Goal: a longitudinal speed of sound of 5.541 km/s, within 0.100 km/s. Candidates: 10 crystals of space group C222_1. Method: MACE-MPA-0 in MACE, one candidate per run.

Each candidate's volume per atom has been calculated before. The values are listed below.

```
candidate,volume per atom (Å³)
AlGaBP3,17.4
Na2MgSiO4,13.4
SnSiO4,17.9
AlPO4,16.0
NaLiAl2S4,22.3
SiCO4,10.6
GeSn3C2,20.1
LuSc2TaO7,12.0
NaLiAl2Se4,26.0
SiO2,15.8
```

For crystals of space group C222_1, a larger volume per atom mostly means a lower longitudinal speed of sound. We use this to choose the next candidate.

First candidate: GeSn3C2. Result: 4.699 km/s. Below the target. Next candidate: AlPO4, with a smaller volume per atom of 16.0 Å³. Result: 5.159 km/s. A straight line through the last two results puts the target at a volume per atom of about 12.6 Å³. Of the remaining candidates, LuSc2TaO7 comes nearest (12.0 Å³). It gives 6.261 km/s. A straight line through the last two results reaches the target at a volume per atom near 14.6 Å³. The closest candidate still left is Na2MgSiO4 (13.4 Å³), which gives 6.644 km/s. The result for Na2MgSiO4 moved away from the target. This goes against the rule of thumb. So volume per atom is not all that counts. The search goes on. Since the result is too high, we choose a crystal with a larger volume per atom. This is SiO2, at 15.8 Å³. Its result is 5.538 km/s. So this is the crystal we were looking for.